## How to pick, from crystals that contain vanadium, a crystal with a chosen formation energy

Our question: among 9 crystals that contain vanadium, which one has a formation energy of -0.969 eV/atom, to within 0.040 eV/atom? Each candidate is calculated separately with MACE-MPA-0 in MACE. Here is the volume per atom for each candidate, as found in earlier calculations.

| candidate | volume per atom (Å³) |
|---|---|
| ZrVMoN3 (I4mm) | 10.77 |
| TiVSi (half-Heusler) | 17.45 |
| V2CN (P4/mmm) | 8.80 |
| TaVRuW (F-43m) | 15.37 |
| V2W (cubic Laves) | 14.35 |
| V4ZnPbC2 (P-6m2) | 13.21 |
| V3Zn8Pd (P4/mmm) | 14.30 |
| Hf2Ti2VN5 (Imm2) | 10.40 |
| ZrV2 (cubic Laves) | 16.58 |

When we look at earlier results for crystals that contain vanadium, a larger volume per atom tends to go with a higher formation energy. That gives us a sensible way to choose.

We start with TaVRuW. The calculation gives -0.116 eV/atom. To bring the value down toward the target, we try ZrVMoN3, with a smaller volume per atom of 10.77 Å³. The result is -0.993 eV/atom. After two runs, we have our answer: ZrVMoN3, with -0.993 eV/atom, meets the target of -0.969 eV/atom.